We want to know at which pressure the lattice parameter a of LiAgSn2 (P-3m1) reaches 4.4561 Å, within 0.0040 Å. We answer this with PBE calculations in SIESTA. Runs are available at 0, 0.5, 1 and 2 GPa and at no other settings.

We begin at 2 GPa and obtain 4.4163 Å. The value obtained so far is too low. Since pressure usually shortens the lattice parameters, the next run uses 0.5 GPa, which gives 4.4688 Å. A straight line through the last two runs reaches the target at about 0.86 GPa. The nearest available setting is 1 GPa, which gives 4.4473 Å. The target of 4.4561 Å is bracketed by the results of the adjacent settings 0.5 GPa and 1 GPa, and neither result lies within the tolerance. This ends the search without a match. The best available is 1 GPa, with 4.4473 Å, while a straight line between the two results gives about 0.80 GPa as the setting that would reach the target.